Let's find which of 12 crystals that contain tantalum reaches a formation energy of -0.3381 eV/atom, within 0.0400 eV/atom. The formation energy of each candidate comes from PET-OMat-S in UPET, one at a time. Each candidate's mean nearest-neighbour distance is already known from earlier calculations, and the table shows them.

| candidate | mean nearest-neighbour distance (Å) |
|---|---|
| Ta3MoSi4 (Pm) | 2.53 |
| TiTa2CrN4 (P3m1) | 1.96 |
| ZrTaSiGe (Pmm2) | 2.67 |
| TaNbGe2BiSb (Imm2) | 2.80 |
| TaCrMo2P4 (Pmm2) | 2.43 |
| Ta3Nb3P4N2 (P1) | 2.40 |
| Ca2LaTaN4 (I-4m2) | 2.27 |
| HfTi2TaSi4 (Pmmm) | 2.62 |
| TiTaAlW (P4mm) | 2.77 |
| TaW3 (Ama2) | 2.64 |
| Ta2CrSi6 (C222) | 2.52 |
| TaSi2SnC2 (P3m1) | 2.07 |

So for crystals that contain tantalum, the earlier results suggest a rule: when the mean nearest-neighbour distance is larger, the formation energy is mostly higher too. We use that to pick candidates. So we try Ta3Nb3P4N2 first, and the formation energy is -0.7435 eV/atom. We're under the target, so the next candidate should have a larger mean nearest-neighbour distance. ZrTaSiGe has 2.67 Å, and it comes out at -0.3605 eV/atom. That is within the tolerance, so this crystal is the one we were looking for, found after two runs.